At which share of Ba replaced by Sr does the lattice parameter a of Ba2H3Se6N (P-62m) reach 8.34 Å, within 0.01 Å? I answer this with r2SCAN calculations in the unnamed plane-wave code. Calculations can be run at 0, 25, 50, 75 and 100 %, but not at values in between or beyond these.

The first run, at 75 %, gives 8.42 Å. Too high so far. I need a second point to see the direction, and the run at 50 % gives 8.49 Å. The last step went the wrong way, so I run at 100 %, on the other side. It gives 8.34 Å. This result is close enough to the target of 8.34 Å, and I end the search after three runs.